For SrSn2PbO6 (I-42m), we vary the strain along [110] under uniaxial stress and calculate the volume per atom with SevenNet-0 in SevenNet 0.13.0 until it meets 13.853 Å³, within 0.005 Å³. We can run calculations only at -1.5, -1, -0.5 and 0 %.

Starting at 0 %, the calculation gives 13.887 Å³. Because stretching a crystal usually gives it more volume, a result that is too high points to -1 % as the next setting. That run gives 13.819 Å³. A straight line through the last two runs reaches the target at about -0.50 %. The nearest available setting is -0.5 %, which gives 13.853 Å³. This lies within the tolerance of the target, so the search ends here.